## Locating a crystal with a specified mean nearest-neighbour distance among crystals that contain gadolinium

The aim is to find, among 12 crystals that contain gadolinium, one with a mean nearest-neighbour distance of 1.985 Å within 0.040 Å. Candidates are calculated one by one using PBE in VASP.

The candidates, with their known values of mean atomic mass, are as follows.

| candidate | structure | mean atomic mass (u) |
|---|---|---|
| Gd2TeO2 | I4/mmm | 95 |
| GdScO3 | Pnma | 50 |
| GdFe2Sb2 | I4/mmm | 102 |
| GdZnPb | P6_3/mmc | 143 |
| GdNi | Cmcm | 108 |
| GdCo4B4 | P4_2/nmc | 48 |
| GdGa2Fe | Cmmm | 88 |
| GdGa2InO6 | Cm | 51 |
| GdCdHgPt | F-43m | 166 |
| GdB5C | P4mm | 32 |
| GdInPb | P6_3/mmc | 160 |
| GdFePt | Imma | 136 |

The choice of candidate is guided by earlier results for crystals that contain gadolinium: in these, the mean atomic mass and mean nearest-neighbour distance mostly rise together, so a higher mean atomic mass points to a larger mean nearest-neighbour distance.

The calculation for GdCdHgPt, the first candidate, yields a mean nearest-neighbour distance of 3.051 Å. As the value exceeds the target, a crystal with a lower mean atomic mass is chosen next. This is GdGa2InO6, at 51 u, and the result is 1.972 Å. That matches the target within the tolerance, and the search stops.